# Search over biaxial strain in the (001) plane for a chosen in-plane stress of YSc2Al3N6 (C2/m)

This search looks for the biaxial strain in the (001) plane that brings the in-plane stress of YSc2Al3N6 (C2/m) to -10.8 GPa, to within 1.0 GPa, using PBEsol calculations in VASP. The workflow accepts -2, -1, +1 and +2 % as settings and no others.

The search starts at +1 %, where the result is 4.6 GPa. -1 % is chosen next because the value is too high and more stretching needs more tensile stress. The calculation returns -5.1 GPa.

The last two runs define a straight line that meets the target at about -2.2 %. The nearest possible setting, -2 %, yields -10.7 GPa. With this result inside the tolerance, the workflow finishes after three runs.